The aim here is to find the share of O replaced by N at which Si2GeO6 (C2) attains a lattice parameter c of 5.524 Å, to within 0.003 Å. The answer comes from calculations with MACE-MPA-0+D3(BJ), run in MACE 0.3.16. Calculations are available only at the following settings: 0, 2.78, 4.17 and 16.67 %.

The first run, at 2.78 %, gives 5.519 Å.

This is too low, and a single run does not show which way to go, so a second run is made at 4.17 %. It gives 5.526 Å. The value is acceptably close to 5.524 Å, and no further runs are required.